The task is to identify which of 10 crystals that contain sulfur has an elastic constant C13 within 1 GPa of 23 GPa, calculating the elastic constant C13 with PBE in VASP for one candidate at a time. The table below lists the volume per atom of every candidate, taken from earlier calculations.

| candidate | structure | volume per atom (Å³) |
|---|---|---|
| MnCdS2 | P-3m1 | 19.3 |
| AlInS3 | R32 | 20.1 |
| KBiS2 | R-3m | 27.9 |
| LiInS | P4/mmm | 22.3 |
| Mg2ZnS3 | P3m1 | 22.1 |
| CaPbS2 | P4/mmm | 25.4 |
| MnZnSO | P3m1 | 16.8 |
| ZnPb3Se3S | R3m | 32.6 |
| SnPbTeS | R3m | 30.0 |
| NaAsSeS | R3m | 22.1 |

Among crystals that contain sulfur, a larger volume per atom has mostly gone with a lower elastic constant C13 in earlier results, and the search uses this as a guide.

Candidate 1, ZnPb3Se3S, yields 21 GPa. The result falls short of the target. Moving to a smaller volume per atom, we take SnPbTeS (30.0 Å³), which gives 22 GPa. This is the crystal the search was looking for.